To find the thickness of a film with (100) faces that brings the work function of Si2GeC (P-4m2) to 4.47 eV (tolerance 0.02 eV), we ran a series of PBEsol calculations in Quantum ESPRESSO. Within this study, runs can be made at 5.2, 8.7, 12.2 and 15.6 Å and at no other setting.

We started at 15.6 Å, which gives 4.37 eV. 12.2 Å was tried next, because the first run, made at the end of the range of settings, gave a value that was too low and left candidates on one side only. It gave 4.38 eV. Continuing beyond the previous setting to 8.7 Å gives 4.47 eV. Since this result is within the tolerance, no further runs were needed. In total, the search took three runs.